## Ti (hcp): lattice parameter c controlled by share of Ti replaced by Mg

Which share of Ti replaced by Mg gives Ti (hcp) a lattice parameter c of 4.825 Å, to within 0.002 Å? GFN1-xTB runs in tblite settle this. Only the settings 0, 2.78, 4.17 and 6.25 % are available for runs.

The first run, at 4.17 %, gives 4.795 Å. The result falls short of the target. A second run, at 2.78 %, shows the direction and gives 4.805 Å.

The last step went the right way but not far enough. The next run, at 0 %, gives 4.825 Å. That is within the tolerance. The search stops here, after three runs.